For TiCoNi2Ge4 (Pm), we look for the biaxial strain in the (100) plane that brings the mean nearest-neighbour distance to 2.4210 Å, allowing a tolerance of 0.0005 Å. Each run is a PBE calculation in CP2K. The settings open to us are limited to 0, +1, +2 and +3 %, so only these can be considered.

The first run, at 0 %, gives 2.4152 Å.
The result is too low. Physics helps with the next choice here: stretching a crystal usually moves its atoms apart. Following this, we move to +1 %, which gives 2.4178 Å.
By a linear estimate through the last two runs, the target lies near +2.2 %. The run at +2 %, the nearest available setting, gives 2.4208 Å.
So +2 % is the answer, with a value of 2.4208 Å. We needed three runs to reach it.